We search for the pressure that brings the volume per atom of Mg2Si (antifluorite) to 20.192 Å³ within 0.070 Å³, using r2SCAN in VASP. The available runs cover 0, 1.5, 3 and 4.5 GPa and no settings in between.

The first run, at 0 GPa, gives 21.115 Å³. The current result is too high, and pressure lowers the volume per atom. The search therefore tries 3 GPa next and obtains 20.160 Å³. This is close enough to 20.192 Å³ to meet the tolerance, so no further runs follow.